Finding the biaxial strain in the (001) plane that gives ZnCdSnO4 (Pmma) a chosen in-plane stress

At what biaxial strain in the (001) plane does the in-plane stress of ZnCdSnO4 (Pmma) reach 1.472 GPa, to within 0.300 GPa? We answer this with calculations using vdW-DF-cx in SIESTA 5.4.2. The choice is restricted to -1.6, -0.8, +0.8 and +1.6 %, since these are the only settings at which a run can be made.

At −1.6 %, the starting point, the result is −3.078 GPa.

So far the value is too low. Physics gives a clear hint here: more stretching needs more tensile stress. Following that hint, we move to +0.8 % and obtain 1.543 GPa. The search is finished, since this value is close enough to 1.472 GPa. It took two runs.